A density of states near the Fermi level of 0.76 states/eV per atom, within 0.02 states/eV per atom, is the target. The 9 candidates are single layers, and each is calculated individually with PW91 in Quantum ESPRESSO 7.5.

The candidates are listed below together with their mean nearest-neighbour distance. Each value is taken from earlier calculations.

| candidate | mean nearest-neighbour distance (Å) |
|---|---|
| NbIN | 2.38 |
| Ga2PbTe4 | 2.91 |
| TaIN | 2.37 |
| VIN | 2.26 |
| SnTe2 | 2.98 |
| ReSeS | 2.45 |
| ReMoSe4 | 2.52 |
| ReMoS4 | 2.40 |
| ReMoTe4 | 2.72 |

Earlier results for single layers show that those with a larger mean nearest-neighbour distance mostly have a lower density of states near the Fermi level. This guides the choice of candidates.

The first calculation is for SnTe2. It yields a density of states near the Fermi level of 0.52 states/eV per atom.

Being below the target, this calls for a candidate with a smaller mean nearest-neighbour distance. ReMoTe4, at 2.72 Å, gives 0.37 states/eV per atom.

The rule of thumb fails for ReMoTe4, whose result moved away from the target. The mean nearest-neighbour distance does not determine everything. Since the result is too low, TaIN is chosen next for its smaller mean nearest-neighbour distance of 2.37 Å. It yields 0.75 states/eV per atom.

With this result, the target of 0.76 states/eV per atom is met within the tolerance. The crystal sought has thus been found.